Question: at which share of Ga replaced by Al does the formation energy of HfZn3Ga3 (R-3m) reach -0.136 eV/atom, within 0.003 eV/atom? Calculations with PBEsol in the unnamed plane-wave code are used to answer it. Runs are available only at 0, 33.3, 66.7 and 100 %.

The first run, at 0 %, gives -0.192 eV/atom. The first run used the setting at one end of the range, and its value came out too low. Only settings on one side remain, so 66.7 % is next. It gives -0.158 eV/atom.

Since the last step moved toward the target without reaching it, the next run is at 100 %. Result: -0.135 eV/atom. Since this is within tolerance, the search ends after three runs. For reference, interpolation gives about 98.6 % as the setting for exactly -0.136 eV/atom.

Each run discussed so far appears in the following table, listed in the order it was made.

```
share replaced (%)  formation energy (eV/atom)
0                                       -0.192
66.7                                    -0.158
100                                     -0.135
```